To find the biaxial strain in the (001) plane that brings the basal-plane product of resistivity and mean free path of YSe (rock salt) to 9.971 ×10⁻¹⁶ Ω m² within 0.050 ×10⁻¹⁶ Ω m², a series of PBEsol calculations was run in the unnamed plane-wave code. Calculations are, however, available only at -2, -1, +1 and +2 %, so the answer must be drawn from these settings alone.

Starting at +2 %, one obtains 10.903 ×10⁻¹⁶ Ω m². −1 % is taken next, because the first run, made at the outermost setting, returned a value that was too high and so left only one direction open. The value at −1 % is 10.427 ×10⁻¹⁶ Ω m².

The last step went in the right direction but not far enough, so the next run is at −2 %, further on. It gives 9.998 ×10⁻¹⁶ Ω m². The result lies within the tolerance, so no further runs are needed.